### Which biaxial strain in the (010) plane gives PbAs2S4 (Pnma) the wanted mean nearest-neighbour distance

Runs with PET-OMat-S in UPET determine at which biaxial strain in the (010) plane the mean nearest-neighbour distance of PbAs2S4 (Pnma) equals 2.426 Å, within 0.001 Å. The available runs cover -0.75, 0, +0.75 and +1.5 % and no other settings.

The first run, at +1.5 %, gives 2.415 Å. Because the first run already sits at an extreme setting and its value is too low, the search can only move in one direction. The next run takes +0.75 % and yields 2.418 Å.

A linear estimate from the last two runs puts the target near -1.25 %. We run at -0.75 %, the closest available setting, and obtain 2.426 Å. The result matches the target of 2.426 Å within the tolerance, and the search stops after three runs.